Finding the pressure that gives BaSrTi2Se6 (P4/mmm) a set lattice parameter a

We want the pressure at which the lattice parameter a of BaSrTi2Se6 (P4/mmm) reaches 4.9798 Å, within 0.0100 Å. MACE-MPA-0 calculations in MACE 0.3.16 answer this. We can run the calculation only at 0, 2, 4 and 8 GPa.

Run one uses 0 GPa and yields 5.0400 Å. Our current result is too high. Because pressure usually shortens the lattice parameters, we choose 4 GPa next. That run gives 4.9264 Å.

We draw a straight line through the last two results. It hits the target near 2.1 GPa. We run at 2 GPa, the closest setting, and get 4.9783 Å. Target met: 2 GPa yields 4.9783 Å. This takes three runs.